**Picking one of the crystals that contain rubidium by its mean nearest-neighbour distance**

Which of 17 crystals that contain rubidium has a mean nearest-neighbour distance of 1.76 Å, within 0.07 Å? The mean nearest-neighbour distance is calculated with r2SCAN in VASP 6.6.1, one candidate at a time.

The mean atomic mass of each candidate is already known and is listed below.

```json
[
  {"candidate": "RbMg2AsSe", "structure": "I-4m2", "mean atomic mass (u)": 57.59},
  {"candidate": "Rb2Au2ICl5", "structure": "P1", "mean atomic mass (u)": 86.90},
  {"candidate": "Rb4MoS4", "structure": "P-43m", "mean atomic mass (u)": 62.90},
  {"candidate": "RbKIBr", "structure": "P4/mmm", "mean atomic mass (u)": 82.84},
  {"candidate": "Rb2TiCl6", "structure": "Fm-3m", "mean atomic mass (u)": 47.94},
  {"candidate": "Rb2SeCl6", "structure": "Fm-3m", "mean atomic mass (u)": 51.40},
  {"candidate": "RbKS3", "structure": "Cmc2_1", "mean atomic mass (u)": 44.15},
  {"candidate": "Rb3Bi", "structure": "P6_3/mmc", "mean atomic mass (u)": 116.35},
  {"candidate": "RbBiF4", "structure": "R-3m", "mean atomic mass (u)": 61.74},
  {"candidate": "CsRb3Au4", "structure": "P4/mmm", "mean atomic mass (u)": 147.15},
  {"candidate": "RbIn2AgBr8", "structure": "P-1", "mean atomic mass (u)": 88.52},
  {"candidate": "RbN3", "structure": "I4/mcm", "mean atomic mass (u)": 31.87},
  {"candidate": "CsRb3Pb4Br12", "structure": "Im-3m", "mean atomic mass (u)": 108.85},
  {"candidate": "Rb3NbO8", "structure": "I-42m", "mean atomic mass (u)": 39.78},
  {"candidate": "RbClO3", "structure": "R3m", "mean atomic mass (u)": 33.78},
  {"candidate": "RbPt2S3", "structure": "R-3m", "mean atomic mass (u)": 95.30},
  {"candidate": "RbSrAu10", "structure": "P6/mmm", "mean atomic mass (u)": 178.57}
]
```

To choose among the candidates, we use what earlier results show for crystals that contain rubidium: a higher mean atomic mass mostly comes with a larger mean nearest-neighbour distance.

1. We start with CsRb3Pb4Br12. Its mean nearest-neighbour distance comes out as 3.21 Å.
2. Since the value lies above the target, we take RbN3, whose mean atomic mass is lower at 31.87 u. Its result is 1.72 Å.

The result is within the tolerance. This is the crystal we were searching for.